Na2Se (antifluorite): finding the strain along [001] under uniaxial stress that gives the wanted volume per atom

For Na2Se (antifluorite), which strain along [001] under uniaxial stress gives a volume per atom of 26.161 Å³? A result within 0.030 Å³ counts. We find out with PBEsol in GPAW 26.7.0. Pick from -2, -1, 0, +1 and +2 %. Those are the only settings we can run.

At 0 %, the first run gives 25.888 Å³. With the value too low, we look to what we know: stretching a crystal usually gives it more volume. This points to +1 %, which gives 26.019 Å³.

Using a straight line through the last two runs, we expect the target near +2.1 %. The closest setting is +2 %, and it gives 26.152 Å³. The search ends here, after three runs, since this result meets the target within the tolerance.